**Tuning the Fermi velocity of InAu (Cmmm) by pressure**

The pressure is varied until the calculated Fermi velocity of InAu (Cmmm) comes within 0.050 ×10⁵ m/s of 13.136 ×10⁵ m/s. All runs use PBE in GPAW 26.7.0. The admissible settings for a run are limited to 0, 1.5, 3 and 4.5 GPa.

At 1.5 GPa, the first run yields 12.950 ×10⁵ m/s.

This value is too low, and a single run does not show which way to go. A second run is therefore made at 3 GPa, giving 13.115 ×10⁵ m/s. This result lies within the tolerance, and the search ended.